Using r2SCAN in VASP 6.6.1, I searched 15 crystals that contain aluminium for an effective electron mass of 0.32 mₑ, within 0.02 mₑ, one calculation at a time.

Before choosing, it helps to look at the minimum direct gap of the candidates, which earlier calculations have already supplied. The table below gathers them.

| candidate | minimum direct gap (eV) |
|---|---|
| AlGaPN (Pmc2_1) | 0.70 |
| Al2GaIn2Sb5 (Cm) | 0.75 |
| AlGaIn2N4 (Pm) | 1.04 |
| Al5In3Sb8 (P3m1) | 0.67 |
| AlGa3SbAs3 (Cm) | 0.80 |
| AlInCu2Te4 (I-4) | 0.96 |
| ScAl2GaN4 (P3m1) | 3.39 |
| Y2ScAlO6 (P4/mmm) | 2.91 |
| Al2CS (I-42d) | 2.07 |
| AlIn3N4 (R-3m) | 1.33 |
| CaLaAlO4 (I4mm) | 3.90 |
| AlGaB2N4 (P3m1) | 4.29 |
| LaAl2AsO6 (R32) | 1.33 |
| Sc2AlIn3N6 (P2/m) | 1.67 |
| AlGa4P4N (R3m) | 0.61 |

Earlier results for crystals that contain aluminium show that those with a larger minimum direct gap mostly have a larger effective electron mass, and I used this to guide my choice.

I began with Y2ScAlO6 and got 0.52 mₑ. The value is too high, so the next candidate has a smaller minimum direct gap: Al2CS, at 2.07 eV, giving 0.32 mₑ. So this is the crystal the search was meant to find.